### Finding a target band gap among crystals that contain caesium

I looked among 11 crystals that contain caesium for a band gap of 2.199 eV, within 0.200 eV. The band gap was calculated for one candidate after another, with r2SCAN in GPAW.

For each candidate, the formation energy is already known from earlier calculations. I collect these values in the following table.

| candidate | structure | formation energy (eV/atom) |
|---|---|---|
| CsSrF3 | cubic perovskite | −3.666 |
| Cs3RbLi2In2Cl12 | R3m | −1.957 |
| CsTaTe3 | P6_3/mmc | −0.760 |
| Cs4MnNi3F12 | R-3m | −2.670 |
| CsGeIBr2 | Amm2 | −1.271 |
| CsMo2BiO8 | P-3m1 | −2.050 |
| Cs2PbClF6 | Fm-3m | −2.186 |
| Cs3P2BrCl8 | C2/m | −1.412 |
| CsBr | CsCl type | −2.128 |
| Cs2Pd2PtS4 | Fmmm | −0.915 |
| Cs2Se | Pnma | −1.284 |

I relied on a trend seen in earlier results for crystals that contain caesium: where the formation energy is higher, the band gap mostly falls.

For the first candidate, Cs3RbLi2In2Cl12, the band gap is 3.973 eV. The result lies above the target, so the next candidate was CsGeIBr2, with a higher formation energy of −1.271 eV/atom. Its result is 1.028 eV. A straight line through the last two results puts the target at a formation energy of about −1.544 eV/atom. Of the remaining candidates, Cs3P2BrCl8 comes closest (−1.412 eV/atom), and it gives 2.262 eV. This crystal meets the target of 2.199 eV, and I ended the search here.